The Young's modulus is calculated with PET-OMat-S+D3(BJ) in UPET for one candidate at a time, until one of 9 crystals of space group Pm gives 82 GPa within 2 GPa. The table below lists the mean nearest-neighbour distance of every candidate, as obtained in earlier calculations.

```
candidate      mean nearest-neighbour distance (Å)
GaIn3SeS3                                   2.4873
W3MoTe2Se4S2                                2.5033
HfSn3Se4S4                                  2.6183
AlGaIn2Te2Se2                               2.5849
GaIn5P6                                     2.4843
BiSbTe2Se                                   2.9613
BiSb3S4Br4                                  2.6849
In8Se5S3                                    2.5938
TaReS4                                      2.4054
```

Earlier results for crystals of space group Pm show that those with a larger mean nearest-neighbour distance mostly have a lower Young's modulus. This is used to guide the choice of candidates. TaReS4 is calculated first, giving 107 GPa. Too high. A larger mean nearest-neighbour distance is chosen next, that of AlGaIn2Te2Se2 (2.5849 Å), which yields 39 GPa. A straight line through the last two points meets the target at a mean nearest-neighbour distance of about 2.4714 Å. The nearest remaining crystal is GaIn5P6 (2.4843 Å), which gives 83 GPa. This crystal is therefore the one that was sought, and the search ends.